### A screen of crystals of space group I-4m2 by band gap

The runs below search 10 crystals of space group I-4m2 for one whose band gap is 0.977 eV, allowing 0.100 eV either way. Each run covers one candidate and uses WC in GPAW 26.7.0. All crystal structures in this set come from an earlier relaxation with PBEsol. The table below lists the mean atomic mass of each candidate, which was known before the search began.

```
candidate   mean atomic mass (u)
AlGa2Sb3                    88.6
GeSnO4                      42.6
ScTaO4                      48.3
Ga2InSb2As                  95.5
AlGa2P3                     43.2
SnBiSbTe4                  137.1
Al2GaSbP2                   51.2
GeBiSbS4                    75.9
AlGa2N3                     34.7
AlGa2As3                    65.2
```

Among crystals of space group I-4m2, earlier results suggest that the band gap mostly falls as the mean atomic mass rises. The search uses this to choose the next candidate.

The first candidate is AlGa2P3, and its band gap comes out as 1.477 eV. That is above the target. The next candidate therefore has a higher mean atomic mass: AlGa2As3, at 65.2 u, which gives 0.831 eV. Drawing a straight line through the last two points gives a mean atomic mass of roughly 60.2 u for the target, and the nearest remaining candidate, Al2GaSbP2 (51.2 u), yields 0.915 eV. This crystal fits the search, and no further candidates are needed.